Question: at which biaxial strain in the plane normal to [001] does the volume per atom of Be (hcp) reach 7.6 Å³, within 0.1 Å³? Calculations with r2SCAN in the unnamed code answer it. The only available settings are -1.74, -0.51, 0, +0.75 and +2.38 %.

A first run at +0.75 % yields 8.0 Å³.

Stretching a crystal usually gives it more volume. With the current value too high, the next setting is 0 %, which yields 7.9 Å³.

A straight line through the last two runs reaches the target at about -2.25 %. The nearest available setting, -1.74 %, gives 7.6 Å³.

That is close enough to the target of 7.6 Å³, and the search stops after three runs.